Which of 14 crystals that contain silicon has a mean nearest-neighbour distance of 2.197 Å, within 0.040 Å? We calculate the mean nearest-neighbour distance with MACE-MPA-0+D3(BJ) in MACE, one candidate at a time. The table gives the known mean atomic mass of every candidate.

| candidate | mean atomic mass (u) |
|---|---|
| LaAlSi2O7 (C2) | 30.37 |
| La2SiGeO7 (Cm) | 44.59 |
| Ba6SiSnO10 (I-42m) | 62.82 |
| Si3Ge3N8 (C2) | 29.59 |
| MgAl2SiO6 (P-6m2) | 20.23 |
| SiSn4Se10 (P-3m1) | 86.18 |
| MgSiO3 (Cmcm) | 20.08 |
| Mg4SiGe (P4/mmm) | 32.99 |
| ZnAg2SiSO3 (Pc) | 48.66 |
| SiGe3Sn2N8 (C2) | 42.53 |
| Mg2TiSiO6 (Cm) | 22.06 |
| Mg2SiGeO6 (Cm) | 24.53 |
| Si2Ge3SnN8 (Pm) | 36.06 |
| Zr3Hf3Si2O16 (C2) | 46.72 |

The choice is guided by earlier results for crystals that contain silicon, in which a higher mean atomic mass mostly goes with a larger mean nearest-neighbour distance. La2SiGeO7 is the first candidate. Its result is 1.817 Å. Because the last result is too low, the next choice is Ba6SiSnO10, a crystal with a higher mean atomic mass (62.82 u). It gives 2.194 Å. The result is within the tolerance, so this is the crystal we were looking for.